To identify which of 8 crystals with the rock-salt structure has a band gap of 1.61 eV within 0.10 eV, we calculate the candidates one at a time with WC in PySCF 2.15.1. We use crystal structures that were previously relaxed with r2SCAN. The following table gives the mean atomic mass of each candidate, available before the search.

| candidate | mean atomic mass (u) |
|---|---|
| CaS | 36.1 |
| PbSe | 143.1 |
| AlP | 29.0 |
| NbB | 51.9 |
| BiTe | 168.3 |
| MgSe | 51.6 |
| CaO | 28.0 |
| TaB | 95.9 |

Earlier results for crystals with the rock-salt structure show that those with a higher mean atomic mass mostly have a smaller band gap, and this trend guides the choice among the candidates. For CaS, the first candidate, we obtain a band gap of 2.64 eV. This is too high, so we turn to a crystal with a higher mean atomic mass: TaB, with 95.9 u, gives 0.00 eV. The last two results place the target at a mean atomic mass of about 59.4 u on a straight line. Nearest among the remaining crystals is NbB (51.9 u), which gave 0.00 eV. Being below the target, this points to a crystal with a lower mean atomic mass, and MgSe, at 51.6 u, yields 1.63 eV. This crystal therefore matches the target of 1.61 eV, and the search stops after four runs.